How the strain along the line at right angles to a shortest lattice vector under uniaxial stress controls the band gap of SnSeS (single layer)

The target is a band gap of 0.806 eV for SnSeS (single layer), with a tolerance of 0.006 eV. The setting to be varied is the strain along the line at right angles to a shortest lattice vector under uniaxial stress. All runs use PBE in GPAW 26.7.0. The choice of setting is limited. A run can be made at 0, +0.75, +1.5 and +2.25 % only.

We begin at +2.25 %. The result is 0.731 eV. The value from the first run is too low. That run used the outermost setting, so nothing lies further in that direction. We therefore turn to +0.75 %, and obtain 0.807 eV. That value falls within the tolerance, and the search stops here. By interpolation, the setting for exactly 0.806 eV is about +0.770 %.